Which share of Sb replaced by Bi gives GeSb2Te4 (Cm) the right band gap

So, for GeSb2Te4 (Cm): which share of Sb replaced by Bi brings its band gap to 0.34 eV, to within 0.01 eV? We'll work it out with rev-vdW-DF2, using Quantum ESPRESSO. The runs are limited to 0, 25, 50, 75 and 100 %, with nothing in between.

Starting at 50 %, we get 0.30 eV. That's too low, and from one run we can't tell which way to go, so we try 100 %. It gives 0.34 eV. This is close enough to 0.34 eV, within the tolerance, so the search is done after two runs.